At which biaxial strain in the (100) plane does the density of HfSi3Ge2N8 (Pm) come to 5.177 g/cm³, within 0.010 g/cm³? This was answered with PBEsol calculations in the unnamed code. Runs were possible only at -0.8, 0, +0.8 and +1.6 %.

At 0 %, the first run gave 5.153 g/cm³. The value so far was too low. Since stretching a crystal usually lowers its density, the next run used −0.8 %, which gave 5.207 g/cm³. No available setting satisfied the tolerance. The two neighbouring runs, −0.8 % and 0 %, enclosed 5.177 g/cm³ between them. The nearer result belonged to 0 % (5.153 g/cm³), and linear interpolation indicated about −0.36 %.